**Selecting from films with (110) faces by electron affinity**

This search goes through 11 films with (110) faces to find one whose electron affinity is 3.0 eV, within 0.1 eV. Candidates are run one at a time with r2SCAN in the unnamed plane-wave code.

For each candidate, the band gap is already available from earlier calculations. The values are as follows.

| candidate | crystal structure | film | band gap (eV) |
|---|---|---|---|
| GaSb(110) | zinc blende | 17.1 Å | 0.7 |
| ScTaO4(110) | P2/c | 3.7 Å | 4.2 |
| MgZn4O5(110) | I4/mmm | 8.5 Å | 1.7 |
| AgGaS2(110) | I-42d | 6.0 Å | 2.4 |
| ScN(110) | zinc blende | 10.3 Å | 1.9 |
| MgHgTe2(110) | I-42d | 6.8 Å | 1.9 |
| K2SiF6(110) | Fm-3m | 5.7 Å | 7.9 |
| LaNiBi(110) | half-Heusler | 11.7 Å | 0.2 |
| AlGaInP3(110) | C222_1 | 15.9 Å | 0.9 |
| LiGe2N3(110) | Cmc2_1 | 9.6 Å | 2.9 |
| ZnO(110) | P4_2/mnm | 17.6 Å | 1.3 |

In earlier results for films with (110) faces, the electron affinity has mostly been smaller where the band gap is larger, so the band gap serves as a guide for picking candidates. First up is GaSb(110), with a result of 4.0 eV. That is too high, so the next candidate has a larger band gap: AgGaS2(110), with 2.4 eV. It gives 3.8 eV. Too high, so we choose a larger band gap. The next candidate is ScTaO4(110) (4.2 eV), which gives 3.0 eV. This is the crystal the search was looking for.